## Finding a target minimum direct gap among crystals of two elements

This entry searches 8 crystals of two elements for a minimum direct gap of 2.71 eV, within 0.09 eV. Each candidate is calculated in turn with HSE06+D3(BJ) in VASP 6.6.1. The crystal structures had been relaxed with r2SCAN+D3(BJ) before these calculations. For all candidates, the mean atomic mass is known in advance. It is listed here.

| candidate | structure | mean atomic mass (u) |
|---|---|---|
| CO2 | Cmce | 14.7 |
| SnO | Pmn2_1 | 67.4 |
| MoSe2 | P6_3/mmc | 84.6 |
| C5Br4 | P2_1/c | 42.2 |
| HfSe2 | R-3m | 112.1 |
| ZnTe | R-3m | 96.5 |
| C5F4 | P2_1/c | 15.1 |
| C5Cl4 | P2_1/c | 22.4 |

Among crystals of two elements, those with a higher mean atomic mass mostly have a smaller minimum direct gap. The search uses this as a guide.

The search starts with CO2. The result is 8.97 eV.

This is too high. A crystal with a higher mean atomic mass is next: HfSe2, with 112.1 u. It gives 2.21 eV.

Linear estimate from the last two results: mean atomic mass of about 104.9 u. Nearest remaining candidate: ZnTe, at 96.5 u. Result: 1.70 eV.

The result for ZnTe moved away from the target, against the rule of thumb. The mean atomic mass is not all that counts. Since the value is too low, we turn to SnO, with a lower mean atomic mass of 67.4 u. The result is 2.76 eV.

The crystal meets the target. No further candidates are needed.